**Effect of biaxial strain in the (001) plane on the mean nearest-neighbour distance of Cu3Au (Cu3Au type), with a target value in view**

I search for the biaxial strain in the (001) plane that brings the mean nearest-neighbour distance of Cu3Au (Cu3Au type) to 2.6140 Å ± 0.0009 Å, calculating with PBEsol in VASP. Runs are available at 0, +1.2, +2.4 and +3.6 % and at no other settings.

At 0 %, the result is 2.6258 Å. My first run used the setting at one end of the range, and its result came out too high. That leaves only settings on one side, so I ran +2.4 % next, which gives 2.6135 Å. The value is close enough to 2.6140 Å, so I end the search after two runs. By interpolation, the setting for exactly 2.6140 Å is about +2.30 %.